At which biaxial strain in the (001) plane does the mean nearest-neighbour distance of Al3In3Co2Au2 (Pm) reach 2.540 Å, within 0.002 Å? I answer this with PBE calculations in VASP. Runs were possible only at -2.4, -1.2, 0, +1.2 and +2.4 %, so the answer is limited to these settings.

The first run, at 0 %, gives 2.557 Å. The last result was too high. Since stretching a crystal usually moves its atoms apart, the target lies toward −2.4 %, and that run gave 2.540 Å. With this, the search is done. The result is within the tolerance, and it took two runs.